The search is for a crystal among 13 crystals that contain tellurium whose bulk modulus is 48.5 GPa, within 0.8 GPa. Candidates are calculated one at a time with PBEsol in VASP 6.6.1.

Earlier calculations give the volume per atom of each candidate, as listed below.

\begin{tabular}{lrr}
\hline
candidate & structure & volume per atom (Å³) \\
\hline
AgInTe2 & P-4m2 & 33.0 \\
MgNi2Te3 & P6\_322 & 20.1 \\
ZnSn3Te4 & Pm-3m & 29.1 \\
Cd4TeS3 & Cm & 27.0 \\
Zn2CdHgTe4 & P-42m & 31.0 \\
Ga4Te2SeS3 & Cm & 25.9 \\
Zn4Te2SeS & Amm2 & 24.3 \\
Zn2CdTe3 & P3m1 & 30.0 \\
Zn2Cd2TeS3 & R3m & 23.9 \\
HfSiTe & P4/nmm & 20.9 \\
Mg3Cd3Te5Se & P3m1 & 32.7 \\
Sn4PbTe4Se & I4/mmm & 30.5 \\
Cd3Te2Se & I-4m2 & 32.1 \\
\hline
\end{tabular}

Since earlier results for crystals that contain tellurium mostly pair a larger volume per atom with a lower bulk modulus, the candidates are chosen accordingly.

1. Zn2CdHgTe4 is taken first, with a result of 45.9 GPa.
2. To raise the value, a crystal with a smaller volume per atom is needed. Sn4PbTe4Se, with 30.5 Å³, gives 48.1 GPa.

It is thus the crystal that was looked for.